Which of these 12 crystals that contain aluminium has a formation energy of -0.5130 eV/atom, within 0.0600 eV/atom? Each candidate is calculated in turn, with PBE in the unnamed plane-wave code. Each candidate has a known volume per atom from earlier work. The values are these:

| candidate | volume per atom (Å³) |
|---|---|
| AlGa2InO6 (R3) | 10.403 |
| Al3InN4 (P3m1) | 11.909 |
| YAlIn2N4 (Cm) | 15.091 |
| AlIn3P2N2 (Ima2) | 19.445 |
| YAl2N3 (Cmcm) | 11.028 |
| AlCoAgO3 (Imm2) | 11.367 |
| Al3GaInAs5 (R3m) | 24.689 |
| Sc2AlGaInN5 (Cm) | 10.992 |
| Al3Ga2InTe4S4 (Pm) | 26.066 |
| LuYAl2O6 (I-42m) | 10.206 |
| TaAlRu2 (P4/mmm) | 14.806 |
| Al3Ga3Co2Pt2 (Pm) | 15.150 |

In crystals that contain aluminium, the formation energy is mostly higher where the volume per atom is larger. Earlier results show this, and we use it to choose. The search begins with AlIn3P2N2, whose formation energy is -0.1155 eV/atom. Too high. Next comes a crystal with a smaller volume per atom, Al3Ga3Co2Pt2 (15.150 Å³). Result: -0.5607 eV/atom. Al3Ga3Co2Pt2 gives -0.5607 eV/atom. This meets the target of -0.5130 eV/atom. The search took two runs.